## Density of states near the Fermi level of PtIrSi2 (P2_1/m) as a function of thickness of a film with (010) faces

We asked at which thickness of a film with (010) faces the density of states near the Fermi level of PtIrSi2 (P2_1/m) reaches 0.430 states/eV per atom, to within 0.001 states/eV per atom, and answered this with PBE calculations in Quantum ESPRESSO. Runs could be performed only at 3.6, 5.4, 7.2 and 8.9 Å.

At 5.4 Å, the first calculation yields 0.435 states/eV per atom.
Because the value is too high and one run gives no direction, we made a second run at 3.6 Å. This yields 0.508 states/eV per atom.
Since the last step went the wrong way, the next setting is 8.9 Å, on the opposite side, giving 0.428 states/eV per atom.
With the target between the values at 5.4 Å and 8.9 Å, the next setting is 7.2 Å, between the two, giving 0.430 states/eV per atom.
The result falls within the tolerance, which completes the search after four runs.

The table below lists all runs described above, in the order in which they were carried out.

| thickness (Å) | DOS within 0.2 eV of the Fermi level (states/eV per atom) |
|---|---|
| 5.4 | 0.435 |
| 3.6 | 0.508 |
| 8.9 | 0.428 |
| 7.2 | 0.430 |